## Thickness of a film with (0001) faces as a control parameter for the mean nearest-neighbour distance of MoSi2 (P6_222)

For MoSi2 (P6_222), we look for the thickness of a film with (0001) faces that gives a mean nearest-neighbour distance of 2.5262 Å, accepting a deviation of 0.0010 Å. The runs are done with UPET at the PET-OMAD-S level. The runs can only be carried out at the following settings: 6.6, 8.8, 10.9 and 13.1 Å.

The starting point is 8.8 Å, with a result of 2.5014 Å. This is too low, and one point alone does not tell us which way to move. The second run, at 13.1 Å, gives 2.4999 Å. That moved away from the target, so the next run is at 6.6 Å, on the other side. Result: 2.5256 Å. With this, the target of 2.5262 Å is met within the tolerance, and the search stops.